Which share of N replaced by P gives BN (wurtzite) the right volume per atom

The question here is at which share of N replaced by P the volume per atom of BN (wurtzite) reaches 5.905 Å³, within 0.300 Å³. We'll answer it with GFN1-xTB calculations in tblite. Keep in mind that the choices are 0, 16.7, 66.7, 83.3 and 100 %. We can't do a run at any other setting.

The first run, at 66.7 %, gives 9.649 Å³. We're over the target. To see which way things go, we try 83.3 %, and that gives 10.778 Å³. The linear estimate from the last two runs puts the target at about 12 %. At 16.7 %, the nearest option, we get 6.848 Å³. From a straight line through the last two runs, the target should be around 1 %. We run at 0 %, the nearest available setting, and get 5.907 Å³. That lands inside the tolerance around the target of 5.905 Å³, so we stop.